This section searches 12 crystals of three elements for one whose formation energy equals -0.5901 eV/atom, allowing a deviation of 0.1000 eV/atom. Each candidate is calculated separately in VASP with LDA. The mean nearest-neighbour distance of each candidate is known from earlier calculations and is listed in the following table.

\begin{tabular}{lr}
\hline
candidate & mean nearest-neighbour distance (Å) \\
\hline
Fe4Co3Pd (Im-3m) & 2.4442 \\
YCu4Pt (F-43m) & 2.5630 \\
NaTlS2 (R-3m) & 2.7281 \\
MgZn2Se3 (P3m1) & 2.4338 \\
SrAg2Si2 (I4/mmm) & 2.6084 \\
YCoO3 (R-3c) & 1.9420 \\
Ni2AuBi (F-43m) & 2.7327 \\
RbLaF4 (R-3m) & 2.3961 \\
Mg3Cu3P4 (P-43m) & 2.3760 \\
Co2PdSi3 (P4mm) & 2.3088 \\
GdGa3O6 (R3) & 1.9558 \\
ScGaN2 (R-3m) & 2.1449 \\
\hline
\end{tabular}

Earlier results for crystals of three elements show that those with a larger mean nearest-neighbour distance mostly also have a higher formation energy. This tendency guides the choice of candidates here.

Starting with GdGa3O6, the calculated formation energy is -2.5946 eV/atom.

The result is below the target, which points to a crystal with a larger mean nearest-neighbour distance. For Mg3Cu3P4, with a mean nearest-neighbour distance of 2.3760 Å, the value obtained is -0.2313 eV/atom.

The straight line defined by the last two results reaches the target at a mean nearest-neighbour distance of approximately 2.3122 Å. The next calculation is therefore made for Co2PdSi3, whose mean nearest-neighbour distance of 2.3088 Å is closest, and gives -0.5175 eV/atom.

This crystal is therefore the one that was sought, and the search ends after three runs.